At which share of Sn replaced by Pb does the lattice parameter a of Ge2Sn3C (I-4m2) reach 5.7311 Å, within 0.0100 Å? We answer this with PBEsol calculations in VASP 6.6.1. The calculations cover only the settings 0, 16.7, 66.7, 83.3 and 100 %.

A first calculation at 16.7 % returns 5.7637 Å. Too high a value and only one run leave the direction open. A second calculation at 66.7 % returns 5.8314 Å. The last run lies further from the target than the one before, so we cross to 0 %. It returns 5.7291 Å. This meets the target 5.7311 Å within the tolerance and ends the search after three runs.